# Exercise: the strain along [100] under uniaxial stress that gives SiGeO4 (Cmmm) a chosen volume per atom

The volume per atom of SiGeO4 (Cmmm) is to reach 8.75 Å³, within 0.01 Å³, by a suitable choice of strain along [100] under uniaxial stress. Calculations with PBE+D3 in CP2K 2026.2 find it. Runs are possible only at -1.6, -0.8, 0, +0.8 and +1.6 %.

At 0 %, the first run gives 8.85 Å³. The value is too high. We know that stretching a crystal usually gives it more volume, so -0.8 % is the setting to try, and it yields 8.80 Å³. A straight line through the last two runs reaches the target at about -1.60 %. The nearest available setting is -1.6 %, which gives 8.75 Å³. Answer: -1.6 %, which gives 8.75 Å³. Three runs were needed in all.